Among 12 crystals that contain oxygen, one is sought whose band gap equals 2.013 eV to within 0.200 eV. Candidates are calculated in turn with PBE+D4, using VASP 6.6.1. The volume per atom of each candidate, known from earlier calculations, is listed in the table below.

```
candidate            volume per atom (Å³)
Li2MgO2 (P-3m1)                      8.55
GaInCu2O4 (P-3m1)                   12.49
Na6Te2ClO8F (Fm-3m)                 17.44
ZnCd5O6 (P-3m1)                     12.74
MgZnH4O4 (C2/m)                      8.03
CdO (P4_2/mnm)                      17.39
CdO (zinc blende)                   16.69
MgO (rock salt)                      9.38
SiO2 (rutile)                        7.90
AlGaIn2O6 (P-6m2)                   11.39
CdO (rock salt)                     13.33
ZnO (wurtzite)                      12.11
```

The choice follows a trend seen in earlier results for crystals that contain oxygen, in which a larger volume per atom mostly goes with a smaller band gap.

ZnO is calculated first and gives 0.753 eV.

A smaller volume per atom is called for, as the last value was too low. For Li2MgO2, with a volume per atom of 8.55 Å³, the calculation gives 4.998 eV.

According to a linear estimate, a volume per atom of approximately 11.05 Å³ should meet the target. The nearest of the remaining crystals is AlGaIn2O6, whose volume per atom is 11.39 Å³, and the calculation gives 1.769 eV.

Being too low, this result points to a crystal with a smaller volume per atom. The choice falls on MgO (9.38 Å³), which yields 4.687 eV.

The search ends without a match. From the results so far and the rule that guided the search, the wanted crystal should have a volume per atom between 9.38 Å³ and 11.39 Å³. None of the untried candidates falls in that range. The closest result was that of AlGaIn2O6, at 1.769 eV.